## Step by step: choosing the biaxial strain in the (111) plane for a wanted minimum optical phonon frequency in CuBC4N4 (P-43m)

Suppose we need the minimum optical phonon frequency of CuBC4N4 (P-43m) to be 79 cm⁻¹, to within 2 cm⁻¹. At which biaxial strain in the (111) plane does that happen? Calculations with r2SCAN in the unnamed code can tell us. For this question, the allowed settings are -2.4, -1.2, 0, +1.2 and +2.4 %. A run at any other setting is not possible.

At 0 %, the first run comes out at 83 cm⁻¹.

This value is above the target, and one point alone does not show the direction to move. A second run at -1.2 % gives 74 cm⁻¹.

Neighbouring settings -1.2 % and 0 % bracket the target of 79 cm⁻¹, yet neither comes within the tolerance, so no setting works here. Of the two, 0 % comes closest, giving 83 cm⁻¹. Drawing a straight line between the two results, we would reach the target at about -0.5 %.